# A survey of films that contain magnesium for a target ionisation energy

The question is which of 11 films that contain magnesium has an ionisation energy of 6.5 eV, to within 0.1 eV. The ionisation energy is calculated for one candidate at a time with VASP at the r2SCAN level. The calculations start from structures that had been relaxed with PBEsol. The table below lists the band gap of each candidate, taken from calculations carried out previously.

\begin{tabular}{lrrr}
\hline
candidate & crystal structure & film & band gap (eV) \\
\hline
Mg2CdO3(100) & C2/m & 19.8 Å & 2.285 \\
MgS(001) & rock salt & 7.8 Å & 3.445 \\
MgCd3S4(010) & P2\_1/m & 7.6 Å & 0.947 \\
NaMgF3(100) & Pnma & 8.2 Å & 6.750 \\
MgCdTeS(11-20) & – & 8 Å, Te at the surface & 1.779 \\
MgO2(11-20) & R-3m & 6.3 Å & 3.003 \\
MgSiAs2(110) & I-42d & 6.3 Å & 0.571 \\
MgO(10-10) & wurtzite & 17.2 Å & 3.524 \\
Mg3Se2S(100) & I-4m2 & 4.1 Å & 3.747 \\
Mg3Te2S(11-20) & P3m1 & 6.5 Å & 2.797 \\
MgCd2Se3(100) & I-4m2 & 10.7 Å & 2.111 \\
\hline
\end{tabular}

Earlier results for films that contain magnesium show that those with a larger band gap mostly have a higher ionisation energy, and this guides the choice of candidate.

Starting with Mg2CdO3(100), one obtains an ionisation energy of 4.8 eV.

This is too low, so a crystal with a larger band gap is taken next: MgO(10-10), whose band gap is 3.524 eV. It gives 5.7 eV.

The next candidate, Mg3Se2S(100), has a larger band gap, namely 3.747 eV, since the last result was too low. Its value is 6.4 eV.

As the value lies within the tolerance of the target, this crystal is the one sought, found after three runs.